Which of 14 crystals that contain manganese has a quasiparticle mass enhancement of 2.901, within 0.080? To answer this, we calculated the quasiparticle mass enhancement of the candidates one at a time, with PBEsol+DMFT in w2dynamics. Structural relaxation had already been carried out with PBEsol before these values were calculated. DMFT describes the paramagnet at 600 K. The table below lists the maximum instantaneous d-shell moment of the candidates, taken from calculations carried out earlier.

| candidate | max. instantaneous moment of a d shell (μB) |
|---|---|
| MnB (Cmcm) | 2.1 |
| MnFeIr6 (P4/mmm) | 2.3 |
| MnGa4 (Im-3m) | 2.0 |
| MnCo (P4/mmm) | 2.3 |
| Mn3N (P-6m2) | 2.1 |
| Sr3MnN3 (P6_3/m) | 2.2 |
| MnCrB2 (P2/c) | 2.0 |
| Mn4Al3 (I4/mmm) | 2.1 |
| Mn6AlGa (P4/mmm) | 2.5 |
| Mn3Fe (Fm-3m) | 2.5 |
| MnFeB (P4/mbm) | 2.0 |
| Mn3As (Pm-3n) | 2.4 |
| Mn3Al (P6_3/mmc) | 2.4 |
| Mn5B2 (C2/c) | 2.2 |

Earlier results for crystals that contain manganese show that those with a larger maximum instantaneous d-shell moment mostly also have a larger quasiparticle mass enhancement, and this was used to guide the choice of candidates.

The search opened with Mn6AlGa, which gave 3.410. With the value above the target, we moved to Mn3As, whose maximum instantaneous d-shell moment of 2.4 μB is smaller, and found 2.882. The search therefore stopped with this crystal as the one being looked for.